Finding the right strain along [0001] under uniaxial stress for a target band gap of GaAs (wurtzite)

Using MS2 in GPAW, we search for the strain along [0001] under uniaxial stress that gives GaAs (wurtzite) a band gap of 0.732 eV, within a tolerance of 0.020 eV. Only the settings 0, +1.2, +2.4 and +3.6 % can actually be computed here.

Starting at 0 %, we obtain 0.846 eV. We started at the edge of the range and landed too high. From here the search can only go one way, so we try +2.4 %. This gives 0.592 eV.

From a linear estimate, the target should lie near +1.1 %. The closest setting available is +1.2 %, giving 0.723 eV. This lands close enough to 0.732 eV, and we stop.

For reference, every run from this section is collected in the following table, from first to last.

| strain (%) | band gap (eV) |
|---|---|
| 0 | 0.846 |
| 2.4 | 0.592 |
| 1.2 | 0.723 |